### Searching among crystals of four elements for a chosen effective electron mass

To find which of 13 crystals of four elements reaches an effective electron mass of 0.160 mₑ within 0.020 mₑ, candidates are calculated in turn with r2SCAN in VASP 6.6.1. Previous calculations supply the band gap of all candidates, as shown in the table below.

| candidate | structure | band gap (eV) |
|---|---|---|
| Ba2ZrHfS6 | P2_1/c | 1.447 |
| Li2HgSiSe4 | I-42m | 1.601 |
| GaIn3Hg2Se8 | C2 | 1.106 |
| Ba4BiPSe | I4mm | 0.671 |
| LaSc3Bi2O9 | Cm | 2.651 |
| ZrHfSn2O8 | P2_1 | 3.321 |
| Ba2BiSbO6 | R-3 | 2.302 |
| MgCd5SeS5 | Cm | 1.742 |
| AlCdNO | Pmc2_1 | 1.150 |
| AlGa4SbAs4 | Cm | 0.720 |
| Sc2Al3InN6 | Cm | 2.198 |
| MgAl2N2F2 | F-43m | 1.585 |
| Ga2B3AsN4 | Imm2 | 0.745 |

Earlier results for crystals of four elements show that those with a larger band gap mostly have a larger effective electron mass. This trend guides the choice of the next candidate. The first calculation, for Ga2B3AsN4, yields an effective electron mass of 0.371 mₑ. Since the last result is too high, Ba4BiPSe is chosen next for its smaller band gap of 0.671 eV. The calculation gives 0.158 mₑ. Its result matches the target of 0.160 mₑ within the tolerance, so the search stops after two runs with this crystal.